### Finding the pressure that gives Ga8Se5S3 (P3m1) a chosen mean nearest-neighbour distance

Target: a mean nearest-neighbour distance of 2.4000 Å ± 0.0009 Å for Ga8Se5S3 (P3m1). Setting varied: pressure. Method: r2SCAN+D3(BJ), run in the unnamed plane-wave code. The accessible settings are limited to 0, 0.5, 1 and 2 GPa.

A first run at 0 GPa yields 2.4053 Å. The result so far is too high. As pressure usually brings the atoms closer together, the search moves to 1 GPa, which yields 2.3962 Å. A linear estimate from the last two runs gives about 0.58 GPa. The next run uses the nearest setting, 0.5 GPa, and gives 2.4006 Å. This matches the target of 2.4000 Å within the tolerance, so the search ends after three runs.